I looked for the pressure at which InSb3Se2O4 (Amm2) has a density of 7.434 g/cm³, allowing 0.060 g/cm³ either way, using PET-OMat-S in UPET. Runs are possible only at the following settings: 0, 4, 8 and 16 GPa.

The calculation at 0 GPa, the first of the series, gave 6.727 g/cm³.

With the result too low, I relied on the fact that pressure raises the density. That points towards 4 GPa, which gave 7.110 g/cm³.

The last two runs, joined by a straight line, suggest about 7.4 GPa. At 8 GPa, the nearest setting available, the result was 7.399 g/cm³.

With this result the target is met within the tolerance, after three runs.